# Locating a chosen longitudinal speed of sound among crystals of space group P-6m2

Which of 12 crystals of space group P-6m2 reaches a longitudinal speed of sound of 6.26 km/s, within 0.20 km/s? We answer by computing candidates in turn with PBEsol in Quantum ESPRESSO 7.5.

Earlier calculations give the mean nearest-neighbour distance of each candidate, as listed below.

| candidate | mean nearest-neighbour distance (Å) |
|---|---|
| VWN2 | 2.10 |
| KSr2AsCl2 | 3.10 |
| SiGe | 2.38 |
| Nb3MoN4 | 2.17 |
| BaAgAs | 2.90 |
| Zr3MoN4 | 2.22 |
| TaW2N3 | 2.19 |
| VW3N4 | 2.14 |
| ZrMoN2 | 2.18 |
| Y4AsPS3 | 2.71 |
| TiTa2CN2 | 2.19 |
| MgZnO2 | 2.00 |

In earlier results for crystals of space group P-6m2, a larger mean nearest-neighbour distance usually accompanies a lower longitudinal speed of sound. Candidates are chosen with this in mind.

The first candidate is Y4AsPS3. Its longitudinal speed of sound comes out as 5.19 km/s. The value lies below the target, so we move to a smaller mean nearest-neighbour distance. Zr3MoN4 has 2.22 Å and gives 7.45 km/s. Fitting a straight line to the last two results gives a mean nearest-neighbour distance of about 2.48 Å. Of the candidates left, SiGe lies closest with 2.38 Å. The calculation returns 6.30 km/s. The target is met by SiGe, with 6.30 km/s. The search used three runs in total.